The task is to find a crystal among 13 crystals that contain arsenic whose minimum direct gap is 2.281 eV. A deviation of 0.070 eV is allowed. We calculate one candidate after another with HSE06 in VASP 6.6.1. The crystal structures were relaxed beforehand with r2SCAN. The table below lists the candidates with their known mean atomic mass.

| candidate | structure | mean atomic mass (u) |
|---|---|---|
| Al3SbAsP | Imm2 | 51.4 |
| Al3InAs4 | I-42m | 61.9 |
| AlGaIn2As4 | P-4m2 | 78.3 |
| CaSiAsP | I2_12_12_1 | 43.5 |
| Li7NbAs4 | C2/c | 36.8 |
| Y4As2Te3 | P-43m | 98.7 |
| NaAsCO | R3m | 31.5 |
| AlGa4In3As8 | Pm | 78.1 |
| Al5GaSb3As3 | P3m1 | 66.2 |
| Al2GaAsP2 | Imm2 | 43.4 |
| AlGa2As2P | P3m1 | 57.9 |
| Al3GaAsP3 | Pmm2 | 39.8 |
| Al7Sb2As4P | R3m | 54.5 |

The choice is guided by earlier results for crystals that contain arsenic. In those, the mean atomic mass and the minimum direct gap mostly move in opposite directions. A higher mean atomic mass therefore points to a smaller minimum direct gap. The first candidate is CaSiAsP. Its minimum direct gap comes out as 2.178 eV. We are below the target. Next is Al3GaAsP3, with a lower mean atomic mass of 39.8 u. Its result is 2.238 eV. The value agrees with 2.281 eV within the tolerance. So this crystal is the one we wanted.